### Finding the biaxial strain in the (0001) plane that gives Ta2C (CdI2 type) a chosen mean nearest-neighbour distance

Goal: find the biaxial strain in the (0001) plane at which the mean nearest-neighbour distance of Ta2C (CdI2 type) equals 2.1987 Å to within 0.0020 Å. Method: PBEsol calculations in VASP. For this question, the set of allowed settings is fixed: -2, -1, 0, +1 and +2 %.

At 0 %, the first run gives 2.1794 Å. The next run uses +2 % and gives 2.1978 Å. This choice follows from two facts: the value so far is too low, and stretching a crystal usually moves its atoms apart. This is within the tolerance, so the search ends.